This section looks for a band gap of 1.01 eV, to within 0.10 eV, among 14 crystals that contain copper. The band gap of each candidate is computed separately with HSE06 in VASP 6.6.1. Structural relaxation was done separately, with r2SCAN, before these calculations. The table below gives the known mean atomic mass of every candidate.

| candidate | mean atomic mass (u) |
|---|---|
| CdCu2SnTeSe3 (Aem2) | 90.3 |
| BaCu2O2 (I4_1/amd) | 59.3 |
| ZrZnCu2Se4 (I-42m) | 74.9 |
| Cu5AuSn2 (Pmm2) | 94.0 |
| TlCuSe2 (P-4m2) | 106.5 |
| CuAg2Se2C3SN3 (Cm) | 45.6 |
| CuAg (Pmma) | 85.7 |
| ZnCu2GeSe4 (I-4) | 72.6 |
| CuBSeS (P-4) | 46.3 |
| Cu3SbSe4 (Pmm2) | 78.5 |
| Sr2Cu2SeSF2 (P4mm) | 56.4 |
| CuInS2 (P3m1) | 60.6 |
| MgCuP (P4/nmm) | 39.6 |
| Cu2SiS3 (Cmc2_1) | 41.9 |

The choice is guided by earlier results for crystals that contain copper, in which a higher mean atomic mass mostly coincides with a smaller band gap.

1. For the first candidate, CuBSeS, the band gap comes out as 2.61 eV.
2. Being above the target, this calls for a higher mean atomic mass. ZnCu2GeSe4, at 72.6 u, gives 1.08 eV.

The crystal matches the target value 1.01 eV within the tolerance, which ends the search.